For Y2Sc2InN5 (C2/m), the thickness of a film with (100) faces is sought at which the mean nearest-neighbour distance equals 2.197 Å, within 0.007 Å. Calculations with LDA, carried out in Quantum ESPRESSO 7.5, provide the answer. It should be understood that results can be obtained solely at 4.7, 9.4, 14.1 and 18.8 Å.

Starting at 4.7 Å, one obtains 2.062 Å.

The first run used a setting at one end of the available range, and its result was too low. Only settings on one side therefore remain, and the next run uses 9.4 Å, which gives 2.129 Å.

Proceeding further in the same direction, the next run is made at 18.8 Å. It gives 2.197 Å.

The deviation from the target is within the tolerance, and the search ends here.